Among 14 crystals that contain molybdenum we look for a crystal whose minimum direct gap is 1.27 eV to within 0.03 eV. Each candidate is calculated separately with rev-vdW-DF2, using Quantum ESPRESSO.

The search is guided by the mean atomic mass, which is known for all candidates:

| candidate | structure | mean atomic mass (u) |
|---|---|---|
| WMoTeSe3 | P-3m1 | 107.4 |
| W3MoS8 | P-6m2 | 75.3 |
| Mo4Te7Se | Pm | 113.0 |
| MoSe2 | P6_3/mmc | 84.6 |
| MoBr6 | Im-3m | 82.2 |
| MoSnO5 | P2_1/m | 42.1 |
| W3MoTe8 | P-6m2 | 139.0 |
| W3MoSe8 | P-6m2 | 106.6 |
| Mo2TeSe3 | P3m1 | 92.7 |
| WMoO4 | P-6m2 | 57.3 |
| Mo4Te7S | Pm | 109.1 |
| W2Mo2Te6SeS | Pm | 119.7 |
| Mo2Se3S | Imm2 | 76.8 |
| W3MoS8 | Pmm2 | 75.3 |

For crystals that contain molybdenum, earlier results suggest that a higher mean atomic mass usually comes with a smaller minimum direct gap, so the choice follows that trend.

The search begins with Mo4Te7S, and the result is 0.75 eV. Since the value falls short of the target, we turn to a crystal with a lower mean atomic mass, MoBr6 (82.2 u). Its result is 0.85 eV. The value is too low. Moving to a lower mean atomic mass, we calculate WMoO4, whose mean atomic mass is 57.3 u, and obtain 1.28 eV. The search ends here after three runs: this crystal meets the target.